Search among crystals of the CsCl type that contain ruthenium for a given density

Among 15 crystals of the CsCl type that contain ruthenium, we look for one with a density of 8.8 g/cm³, to within 0.3 g/cm³. Candidates are calculated one after another with LDA in GPAW. Known in advance for every candidate: the mean atomic mass.

| candidate | mean atomic mass (u) |
|---|---|
| NbRu | 96.99 |
| RuMo | 98.51 |
| GaRu | 85.40 |
| VRu | 76.01 |
| AgRu | 104.47 |
| HfRu | 139.78 |
| RuSi | 64.58 |
| ScRu | 73.01 |
| FeRu | 78.46 |
| LuRu | 138.02 |
| CoRu | 80.00 |
| PtRu | 148.07 |
| ZrRu | 96.15 |
| TaRu | 141.01 |
| TiRu | 74.47 |

The choice is guided by earlier results for crystals of the CsCl type that contain ruthenium: in these, a higher mean atomic mass mostly comes with a higher density.

1. HfRu is calculated first and gives 14.4 g/cm³.
2. Since the value exceeds the target, we move to a lower mean atomic mass and take FeRu, whose mean atomic mass is 78.46 u. The result is 10.9 g/cm³.
3. The value is above the target. The next candidate, RuSi, has a lower mean atomic mass of 64.58 u and yields 8.8 g/cm³.

The result is within the tolerance, so this is the crystal that was looked for.